## Search among crystals that contain arsenic for a target density of states near the Fermi level

The density of states near the Fermi level of 8 crystals that contain arsenic is calculated one by one with r2SCAN in the unnamed plane-wave code until one comes to 0.18 states/eV per atom within 0.02 states/eV per atom. Before these calculations, all structures had been relaxed with LDA. Candidates listed with their known mean atomic mass:

| candidate | structure | mean atomic mass (u) |
|---|---|---|
| ZrHfAs3Se | P4mm | 95.6 |
| Ga5AsP2N2 | R3m | 51.3 |
| Hg2AsI | R3m | 150.8 |
| Ta2AsP | Imm2 | 116.9 |
| CaMn2AsP | P3m1 | 51.2 |
| Ga2In2As3F3 | R3 | 65.1 |
| In4As3N | R3m | 87.3 |
| NiSiAs | half-Heusler | 53.9 |

The candidates are crystals that contain arsenic. Earlier results for crystals that contain arsenic indicate that a higher mean atomic mass mostly comes with a lower density of states near the Fermi level, and this guides which candidate is tried.

First candidate: Ta2AsP, giving 0.12 states/eV per atom.

This is too low, so a crystal with a lower mean atomic mass is next: ZrHfAs3Se, with 95.6 u. It gives 0.17 states/eV per atom.

The search stops here, since this crystal meets the target. Total: two runs.